### Finding a crystal with a set elastic constant C44 among crystals of space group F-43m that contain tin

The question in this part is which of 10 crystals of space group F-43m that contain tin has an elastic constant C44 of 63.38 GPa, within 3.00 GPa, where the elastic constant C44 is calculated for one candidate at a time with PET-OMat-S in UPET. The mean nearest-neighbour distance of each candidate is already known from earlier calculations and is listed in the table below.

```
candidate  mean nearest-neighbour distance (Å)
MnAlCoSn                                2.7019
Hf5SnN8                                 2.1271
CsRbSnI6                                3.2036
LiAgAuSn                                2.8851
Ni2AgSn                                 2.6913
Ge7Sn8C                                 2.5528
CuAgAuSn                                2.8669
NbNi4Sn                                 2.5474
Ni2CuSn                                 2.5907
Ni2AuSn                                 2.7003
```

Among crystals of space group F-43m that contain tin, previous results suggest that when the mean nearest-neighbour distance is larger, the elastic constant C44 is mostly lower, so this relation was used to select candidates.

1. I started with CuAgAuSn, and its elastic constant C44 comes out as 18.33 GPa.
2. This is too low, so the next candidate should have a smaller mean nearest-neighbour distance: NbNi4Sn, with a mean nearest-neighbour distance of 2.5474 Å, which gives 61.96 GPa.

NbNi4Sn meets the target with 61.96 GPa, so the search ends after two runs.